We want the volume per atom of TiNb3CN3 (R3m) to be 10.20 Å³, give or take 0.02 Å³. The setting we change is the biaxial strain in the (10-10) plane. Each run is a PET-MAD-S 1.6 calculation in UPET. Keep the available settings in mind. They are -4.5, -3, -1.5 and 0 %, and nothing in between.

First run: at 0 %, we get 10.68 Å³. With the value too high, we look to what we know: stretching a crystal usually gives it more volume. This points to −1.5 %, which gives 10.52 Å³. A straight line through the last two runs reaches the target at about −4.5 %. The nearest available setting is −4.5 %. It gives 10.21 Å³. Good, that is within the tolerance. No more runs are needed.